**Finding the right change in volume per atom among indium-doped crystals**

We looked among 9 indium-doped crystals for one whose change in volume per atom came to 2.883 %, within 0.070 %, calculating one candidate after another with LDA in VASP. For each candidate, the distance to the site's neighbours was known from previous calculations. These values are collected in the following table.

\begin{tabular}{lrrr}
\hline
candidate & crystal structure & defect & mean distance to neighbours (Å) \\
\hline
CoNiSi4 & P4/nmm & In-doped, cell of 48 atoms & 2.4594 \\
TiGeC2 & P6\_3mc & In-doped, cell of 32 atoms & 2.1705 \\
ZnCdSeS & P3m1 & In-doped, cell of 36 atoms & 2.5695 \\
Mg5Te3Se2 & R-3m & In-doped, cell of 30 atoms & 2.9248 \\
Si2GeO6 & C2 & In-doped, cell of 36 atoms & 1.9973 \\
Al2CdS4 & spinel & In-doped, cell of 28 atoms & 2.4818 \\
ZnCd3S4 & P-43m & In-doped, cell of 32 atoms & 2.5068 \\
Ti4AlGeC2 & P-6m2 & In-doped, cell of 32 atoms & 2.9141 \\
HfGeO4 & Cmmm & In-doped, cell of 24 atoms & 2.1404 \\
\hline
\end{tabular}

Previous calculations on indium-doped crystals had shown a tendency for the change in volume per atom to be smaller when the distance to the site's neighbours was larger. That tendency guided which candidate came next. The calculation for In-doped Al2CdS4, the first candidate, gave 0.706 %. The value was too low, pointing to a smaller distance to the site's neighbours. The next candidate, In-doped Si2GeO6 with 1.9973 Å, gave 2.851 %. The match was close enough to 2.883 %, and the search among the crystals ended with this one.